Pressure required for a target mean nearest-neighbour distance in Si8Ge3C5 (Pm)

This search looks for the pressure that gives Si8Ge3C5 (Pm) a mean nearest-neighbour distance of 1.863 Å, with a tolerance of 0.006 Å. All runs use PBEsol in VASP. Runs are available only at 0, 5, 10 and 20 GPa.

A first calculation at 10 GPa yields 1.874 Å. It is known that pressure usually brings the atoms closer together. The value so far being too high, 20 GPa was chosen next and gave 1.846 Å. No available setting meets the target of 1.863 Å. The results for the neighbouring settings 10 GPa and 20 GPa bracket it, but both lie outside the tolerance. 10 GPa comes closest, at 1.874 Å. A straight line between the two results crosses the target near 13.9 GPa.